To establish the biaxial strain in the (001) plane that gives BP (zinc blende) a mean nearest-neighbour distance of 1.972 Å (tolerance 0.003 Å), a series of PBEsol calculations was performed with VASP 6.6.1. Runs are available at -3, -1.5, 0, +1.5 and +3 % and at no other settings.

The first run was performed at 0 % and gave 1.958 Å.

It is known that stretching a crystal usually moves its atoms apart. With the current value too low, the search moved to +3 %, where the result was 1.988 Å.

From a linear estimate through the last two runs, the target should be reached at roughly +1.4 %. At +1.5 %, the closest accessible setting, the value was 1.973 Å.

With this value inside the tolerance, the search was concluded.